The goal is to find which of 12 crystals that contain sulfur has a volume per atom of 26.74 Å³, within 0.40 Å³. The volume per atom is calculated with r2SCAN in the unnamed code, one candidate at a time. The following table gives the mean atomic mass of each candidate, which is already known.

| candidate | structure | mean atomic mass (u) |
|---|---|---|
| TaAu3Te2S2 | Cmm2 | 136.40 |
| SnPbSeS | P4/mmm | 109.24 |
| Y4Cu4SeS3O4 | I4mm | 53.06 |
| TlS | I4/mcm | 118.22 |
| CuInS2 | P3m1 | 60.62 |
| Ga3InTe2S4 | Cm | 70.74 |
| CaSn3S4 | Pm-3m | 65.56 |
| Mg2SeS | R3m | 39.91 |
| Sn2SeS3 | C2 | 68.76 |
| Zn3CdS4 | Pmm2 | 54.60 |
| CdHgS2 | P-4m2 | 94.28 |
| Cu4Se3C4SN4 | R3m | 39.20 |

Earlier results for crystals that contain sulfur show a trend. Those with a higher mean atomic mass mostly have a larger volume per atom. We use this to guide the choice.

The first crystal to be calculated is CdHgS2. It gives 25.71 Å³. Since the value is too low, the search moves to a higher mean atomic mass. The next candidate is SnPbSeS, with 109.24 u. It gives 27.12 Å³. The result lies within the tolerance. This crystal is the answer, found after two runs.